## Finding the biaxial strain in the (10-10) plane at which In2SbAs (R3m) reaches a target density

This section seeks the biaxial strain in the (10-10) plane that brings the density of In2SbAs (R3m) to 5.610 g/cm³, within 0.007 g/cm³. The calculations are done with PBEsol in the unnamed code. Only the settings -1, -0.5, 0, +0.5 and +1 % were available for the runs.

First, −1 % is tried, giving 5.709 g/cm³. It is known that stretching a crystal usually lowers its density. With the present value too high, the next run therefore uses −0.5 %, which yields 5.675 g/cm³.

The last two runs, joined by a straight line, place the target at about +0.46 %. At +0.5 %, the nearest setting to that, the result is 5.608 g/cm³. Here the tolerance is met, and the search stops after three runs in total.

In the table below, the runs described above appear in the order in which they were carried out.

| strain (%) | density (g/cm³) |
|---|---|
| −1 | 5.709 |
| −0.5 | 5.675 |
| 0.5 | 5.608 |